Matching a target change in volume per atom in Zr2HfO6 (P-3m1) by varying the pressure

The change in volume per atom of Zr2HfO6 (P-3m1) is to be brought to -1.0 %, within 0.1 %. The required pressure is found by runs with PBE, done in the unnamed plane-wave code. No settings other than 2.5, 5, 7.5 and 10 GPa can be used for the runs.

The search is started at 10 GPa. The result is -3.8 %. Too low a value was returned by the first run. That run had been made at an extreme setting. For this reason the remaining candidates all lie on one side, and 7.5 GPa is taken next. The result is -2.9 %.

A straight line through the last two results points to about 2.2 GPa. The closest available setting, 2.5 GPa, gives -1.0 %. The target of -1.0 % is therefore reached within the tolerance. The search stops here.